# Share of La replaced by Lu as a control on the density of LaAlO3 (cubic perovskite)

Using MACE-MPA-0 in MACE 0.3.16, we look for the share of La replaced by Lu that brings the density of LaAlO3 (cubic perovskite) to 7.30 g/cm³, allowing a tolerance of 0.10 g/cm³. No settings other than 0, 25, 50, 75 and 100 % were considered in the runs.

We begin at 25 %, where the calculation yields 6.86 g/cm³. The value lies below the target. Since one run alone cannot show the direction, we try 75 % next and obtain 7.91 g/cm³. A linear estimate from the last two results places the target near 46 %. We therefore run at 50 %, the closest available setting, and obtain 7.36 g/cm³. The value falls within the tolerance, and the search stops here, having used three runs.